### Target elastic constant C44: a search among crystals that contain scandium

Which of 14 crystals that contain scandium has an elastic constant C44 of 37 GPa, within 2 GPa? The elastic constant C44 is calculated for one candidate at a time, with CHGNet 0.3.0 in the chgnet package. For each candidate, the volume per atom is already known from earlier calculations. The values are:

| candidate | structure | volume per atom (Å³) |
|---|---|---|
| ScPt | CsCl type | 18.1 |
| ScFe3O6 | R3 | 11.0 |
| ScIn3N4 | R3m | 15.8 |
| MgSc | CsCl type | 22.9 |
| Sc2TiBiO6 | R3 | 12.7 |
| Cs3ScV2O8 | P-3m1 | 18.8 |
| ScNiSb | half-Heusler | 19.2 |
| KScSn2O6 | P4/mmm | 13.2 |
| CsScMo2O8 | P-3m1 | 21.2 |
| ScNiBi | half-Heusler | 20.5 |
| Mg3Sc | Cu3Au type | 23.1 |
| ScInO3 | R3c | 12.6 |
| Sc2FeRuO6 | R3 | 11.4 |
| K2NaScF6 | Fm-3m | 15.9 |

The search relies on earlier results for crystals that contain scandium. In these, the elastic constant C44 is mostly lower where the volume per atom is larger.

Starting candidate: MgSc, with 11 GPa.

Too low. So the next pick has a smaller volume per atom. K2NaScF6, with 15.9 Å³, gives 14 GPa.

That is too low. Next comes a crystal with a smaller volume per atom: Sc2FeRuO6, at 11.4 Å³. It gives 36 GPa.

This crystal fits. The search is complete after three runs.